**Finding a crystal with a given effective hole mass among crystals that contain sulfur**

This search runs through 14 crystals that contain sulfur, one calculation at a time, until one has an effective hole mass of 1.11 mₑ, within 0.04 mₑ. All calculations use AM05 in VASP 6.6.1. These calculations start from structures that had already been relaxed, using r2SCAN rather than the method applied here.

For each of the candidates, the band gap is known from previous calculations:

```
candidate    structure  band gap (eV)
KNa2SbS4         I-42m           2.10
Ga2HgS4            I-4           1.65
Pb4TeSO10           Cm           1.66
Cd8Te6SeS         Pmm2           0.48
TlAgS             Pnma           0.40
Mg4Te3S             Cm           1.91
In2HgS4            I-4           1.18
Sr2Cu2SeSF2       P4mm           1.39
ScAlCdTe2S2         C2           1.66
Li3SbS4          I-43m           1.89
Sr2Au2SeSF2       P4mm           0.33
HfSnS4            Imma           0.38
Ga2CdS4         spinel           1.37
Cd4Te3S             Cm           0.37
```

Previous results for crystals that contain sulfur point to a pattern. Those with a larger band gap tend to have a larger effective hole mass, and this pattern steers the search.

1. For Ga2CdS4, tried first, the effective hole mass is 0.69 mₑ.
2. This is too low, so the next candidate should have a larger band gap: KNa2SbS4, with 2.10 eV. It gives 1.13 mₑ.

This is close enough to the target of 1.11 mₑ, so this crystal is the one the search was looking for, found after two runs.